Sequential PBEsol calculations in the unnamed code are used to identify, among 17 crystals of three elements, a crystal with a longitudinal speed of sound of 6.4 km/s within 0.2 km/s.

For each candidate, the volume per atom is available from earlier calculations and is given in the table below.

```
candidate,structure,volume per atom (Å³)
Zn2TeSe,P2,22.6
Ta5NbC3,P31m,13.6
Ti2RuSi2,P4/mbm,14.3
Al5B3N8,Pm,8.7
Sc2GaN3,P-6m2,12.4
Ge3Se4O2,P1,22.5
ScAuO2,R-3m,13.5
CdSn5Se6,C2/m,25.8
MgZn4S5,I-4m2,19.8
Ti2CuMo,Heusler,14.5
Al7Sb3As4,R3m,25.5
AlRu2Si,P4/mmm,12.7
Ti2AlCu,P4/mmm,14.6
Na2Ag7P3,C2/m,28.5
HfTi3N2,Amm2,12.8
CaLa2Se4,I-42d,25.3
Ga7Sb3As4,R3m,25.2
```

The selection is guided by earlier results for crystals of three elements: in these, the longitudinal speed of sound mostly falls as the volume per atom rises.

The first candidate, Ga7Sb3As4, gives a longitudinal speed of sound of 4.4 km/s. The value falls short of the target. MgZn4S5, whose volume per atom is smaller at 19.8 Å³, is calculated next. It gives 5.5 km/s. The last two points, taken as linear, give a volume per atom of about 15.4 Å³ for the target. The nearest remaining candidate, Ti2AlCu with 14.6 Å³, gives 6.4 km/s. This crystal meets the criterion. The search ends after three runs.